This section records a search for the biaxial strain in the (111) plane at which the in-plane stress of CeN (rock salt) equals 1.48 GPa to within 0.30 GPa. All runs used MACE-MPA-0 in MACE 0.3.16. Only the settings -1, -0.5, +0.5 and +1 % are open to calculation here.

I started at −0.5 %, which gives −1.37 GPa. So far the value is too low. Since more stretching needs more tensile stress, I moved to +1 %, which gives 2.70 GPa. A straight line through the last two runs reaches the target at about +0.55 %. The nearest setting available is +0.5 %, which gives 1.36 GPa. The result meets the target of 1.48 GPa within the tolerance, so the search ends after three runs.

For reference, I give every run in the table below, in the order of calculation.

```
strain (%),in-plane stress (GPa)
-0.5,-1.37
1,2.70
0.5,1.36
```